Target: a band gap of 6.09 eV ± 0.10 eV for ZrHf3O8 (I-42m). Setting varied: share of Hf replaced by Ti. Method: G0W0@PBE in VASP 6.6.1. Crystal structures were taken from earlier PBE relaxations. Runs are available only at 0, 33.3, 66.7 and 100 %.

At 100 %, the starting point, the result is 3.96 eV. With the first run at an end of the range and its result too low, the remaining candidates lie on one side. 33.3 % is run next and gives 5.23 eV.

The step helped but did not suffice. At 0 %, further along, the result is 6.03 eV. This meets the target of 6.09 eV within the allowed deviation. No further runs are needed.